# Target volume per atom of Co2NiRuSi8 (P4/mmm): determination of the pressure

Target: a volume per atom of 12.90 Å³ for Co2NiRuSi8 (P4/mmm), within 0.03 Å³, set by pressure. Runs use SevenNet-l3i5 in SevenNet. The choice of setting is restricted to 0, 2, 4, 6 and 8 GPa.

At 0 GPa, the first result is 13.46 Å³. The current value is too high. It is known that pressure lowers the volume per atom, so the search moves to 2 GPa and obtains 13.32 Å³. A linear estimate from the last two runs puts the target near 8.0 GPa. The closest setting available is 8 GPa, which gives 12.92 Å³. The result is within the tolerance, so the search stops here, after three runs.

The runs are given below in the sequence in which they were performed.

```
pressure (GPa)	volume per atom (Å³)
0	13.46
2	13.32
8	12.92
```